### Reaching a set band gap in ZnO (zinc blende) by changing the share of Zn replaced by Mg

The question is at which share of Zn replaced by Mg the band gap of ZnO (zinc blende) reaches 3.26 eV, within 0.10 eV. We answer it with rSCAN calculations in Quantum ESPRESSO 7.5. We used structures already relaxed with PBE and did not relax them again. The available runs are at 0, 25, 50, 75 and 100 % only.

We start at 100 % and get 4.07 eV. The first run used an end of the available range and gave a value above the target. Only settings on one side remain, so 50 % is run next. It gives 2.40 eV. A linear estimate through the last two runs points to about 76 %. We run the nearest setting, 75 %, and obtain 3.19 eV. The result matches 3.26 eV within the tolerance, which ends the search after three runs.